Which of the crystals of three elements has the wanted elastic constant C44

Which of 11 crystals of three elements has an elastic constant C44 of 131.27 GPa, within 3.00 GPa? The elastic constant C44 is calculated for one candidate at a time. The calculations use AM05 in Quantum ESPRESSO 7.5.

Each candidate's volume per atom comes from an earlier calculation. The table gathers these values.

```
candidate         structure  volume per atom (Å³)
VFeBi          half-Heusler                 16.66
Li2AlPd               F-43m                 13.77
MgCdSe2               P-4m2                 27.47
CsGeI3     cubic perovskite                 41.04
VFeP           half-Heusler                 12.20
LuYO3                  P3m1                 12.70
CsGeBr3    cubic perovskite                 33.64
Li2AlPt               F-43m                 13.45
TiCO4                 F-43m                 16.37
ZrCoAs         half-Heusler                 15.94
CsGeCl3    cubic perovskite                 29.14
```

For crystals of three elements, earlier results link two properties. When the volume per atom is larger, the elastic constant C44 is mostly lower. The search follows this trend.

1. Li2AlPd is calculated first. The result is 54.13 GPa.
2. Too low. The next candidate needs a smaller volume per atom. That is LuYO3, at 12.70 Å³. Its result is 87.32 GPa.
3. The value falls short. So the search moves to a smaller volume per atom. Next is VFeP, with 12.20 Å³. It yields 130.10 GPa.

This is the crystal we were looking for.